To find the thickness of a film with (100) faces that brings the minimum direct gap of SnO2 (rutile) to 2.380 eV (within 0.010 eV), I ran a series of r2SCAN calculations with the unnamed plane-wave code. You can't pick an arbitrary value here. Runs are possible only at 7.2, 9.7, 12.1 and 14.5 Å.

A first calculation at 12.1 Å comes out at 2.163 eV. This falls short of the target. To find out which way to move, the next run is at 9.7 Å, and it comes out at 2.251 eV. That step went the right way but not far enough, so the next run is further on, at 7.2 Å. It gives 2.374 eV. That is within the tolerance, so the search stops here.